This search covers 13 crystals that contain calcium, and the aim is a density of 4.7 g/cm³ within 0.1 g/cm³. Candidates are calculated one by one with optB88-vdW in CP2K.

For every candidate, the known mean atomic mass is given in the following table.

| candidate | structure | mean atomic mass (u) |
|---|---|---|
| Ca2As5P | Cm | 60.72 |
| CaPbTe2 | P4/mmm | 125.62 |
| CaSn | Cmcm | 79.39 |
| CaAsP2 | C2/m | 44.24 |
| SrCaSi | Pnma | 51.93 |
| Ca6BiSbN2 | Fm-3m | 59.92 |
| CaTiO3 | cubic perovskite | 27.19 |
| Ca2AsP5 | Cm | 38.74 |
| CaSnB2O6 | R-3 | 27.64 |
| CaScBiTe2Se2 | P2/m | 101.02 |
| CaPCl | I4mm | 35.50 |
| Ca2PI | R-3m | 59.51 |
| SrCa3 | Cu3Au type | 51.96 |

In earlier results for crystals that contain calcium, the density is mostly higher where the mean atomic mass is higher. This is used to choose the next candidate.

The search opens with Ca2PI, which gives 3.3 g/cm³.

Too low. Next comes CaScBiTe2Se2, whose mean atomic mass is higher, at 101.02 u, and its result is 5.5 g/cm³.

Drawing a straight line through the two latest results gives a mean atomic mass of about 85.93 u. Among the remaining crystals, CaSn (79.39 u) is nearest, with a result of 4.3 g/cm³.

After three runs, the screen ends without a match. Going by the results so far and the rule that guided the search, the wanted crystal should have a mean atomic mass between 79.39 u and 101.02 u, yet none of the untried candidates falls in that range. The closest result was that of CaSn, with 4.3 g/cm³.